To find the biaxial strain in the (010) plane at which YScN2 (C2) attains a density of 5.29 g/cm³, within 0.02 g/cm³, we performed a series of PBEsol calculations with VASP 6.6.1. Since runs are possible only at -2, -1, 0, +1 and +2 %, the answer is restricted to these values.

At -2 %, the initial run gives 5.42 g/cm³. It is known that stretching a crystal usually lowers its density. As the current result was too high, this pointed to -1 % as the next setting, and the run there gave 5.34 g/cm³. A straight line through the last two results reaches the target at about -0.4 %. The nearest available setting is 0 %, which gives 5.26 g/cm³. The target of 5.29 g/cm³ falls between the results obtained at -1 % and 0 %, which are neighbours among the available settings. Neither result is within the tolerance, however, and the search therefore found no setting. The closest is 0 %, which gave 5.26 g/cm³, while linear interpolation puts the crossing at about -0.4 %.